## Al4NiRhMo2 (R-3m): lattice parameter c as a function of pressure

Which pressure gives Al4NiRhMo2 (R-3m) a lattice parameter c of 20.2800 Å? The tolerance is 0.0200 Å. Runs with LDA in SIESTA settle this. Each run must use one of the settings 0, 4, 8 and 12 GPa.

A first calculation at 12 GPa yields 20.2148 Å.
It is known that pressure usually shortens the lattice parameters. The value reached so far is too low. The next run therefore uses 4 GPa. Its result is 20.4447 Å.
A straight line through the last two runs reaches the target at about 9.7 GPa. The nearest available setting is 8 GPa. It gives 20.3244 Å.
The results for 8 GPa and 12 GPa straddle 20.2800 Å. The two settings are neighbours, so no setting lies between them. Neither result is close enough. The closest setting is 8 GPa, with a value of 20.3244 Å. The target would be reached at about 9.6 GPa on a straight line.